Using CP2K with PBE+D3, we search for the thickness of a film with (010) faces at which the ionisation energy of Li2Ga2Se3S (Cm) comes to 5.43 eV within 0.05 eV. The crystal structures had been relaxed beforehand with PBEsol. Runs are only possible at the following settings: 3.9, 5.9, 7.9 and 9.8 Å.

Our first run is at 3.9 Å and gives 6.37 eV. Next came 7.9 Å, which gave 5.65 eV. It was chosen because the first run, made at the outermost setting, had produced a value that was too high, leaving only the settings on one side. Going the right way, but not yet far enough, we take the next run at 9.8 Å and obtain 5.46 eV. This is close enough to the target of 5.43 eV, within the tolerance, and the search ends after three runs.